Using PBEsol in Quantum ESPRESSO 7.5, we look for the share of Hf replaced by Ti that brings the lattice parameter c of Hf4ZnAu (C2/m) to 6.0073 Å, within 0.0200 Å. Keep in mind, though, that runs are possible at 0, 25, 50, 75 and 100 % and nowhere in between.

First we try 50 %. That gives 6.2120 Å. That's above the target. Since one run can't tell us the direction, we add a run at 100 %, which gives 6.0021 Å. That result is within the tolerance, and the search ends.